# Tuning the lattice parameter a of Al2SbAs (P-4m2) through the share of As replaced by P

Using PET-MAD-S 1.6 in UPET 0.3.1, we determine the share of As replaced by P at which Al2SbAs (P-4m2) attains a lattice parameter a of 4.183 Å, to within 0.004 Å. We compute this quantity only at 0, 25, 50, 75 and 100 %.

The search begins at 100 %, which yields 4.100 Å. Because the first run sits at an extreme setting and its value falls short of the target, every remaining candidate lies on one side. The next run uses 50 % and yields 4.142 Å. Drawing a straight line through the two latest results places the target at about 1 %. At the nearest setting, 0 %, we find 4.183 Å. The result meets the tolerance, and no further runs are needed.